### Screening crystals of four elements by minimum direct gap

We set out to find which of 11 crystals of four elements has a minimum direct gap of 0.872 eV, within 0.100 eV, calculating the minimum direct gap with r2SCAN in VASP for one candidate at a time. All calculations start from structures that had previously been relaxed with PBE. We started from the known mean atomic mass of all candidates, given in the table below.

| candidate | structure | mean atomic mass (u) |
|---|---|---|
| Si2GeSnO8 | Pmmm | 31.29 |
| AlInSbP | R3m | 73.63 |
| RbAlSiO4 | P6_3 | 29.22 |
| Li3SbAs2O6 | C2/m | 32.37 |
| Tl6SbAsO6 | Cm | 108.50 |
| Al3Ga3As4P2 | Cm | 54.31 |
| NaLiNb2O6 | Cmmm | 31.17 |
| ZnHgPb6Te8 | P2/m | 158.12 |
| Ba2SrZr3O9 | Amm2 | 52.00 |
| Ba3SrBr4O2 | Cm | 85.12 |
| YPbPTe | P4/mmm | 113.67 |

Since earlier work on crystals of four elements found that a higher mean atomic mass usually accompanies a smaller minimum direct gap, the candidates were chosen with this in mind.

For Ba3SrBr4O2, the first candidate, the minimum direct gap turned out to be 3.836 eV. With the value above the target, we moved to ZnHgPb6Te8, whose mean atomic mass of 158.12 u is higher, and found 0.716 eV. As that fell short of the target, YPbPTe followed, a crystal with a lower mean atomic mass (113.67 u), and it gave 0.848 eV. With this result the sought crystal had been found, and no further candidates were examined.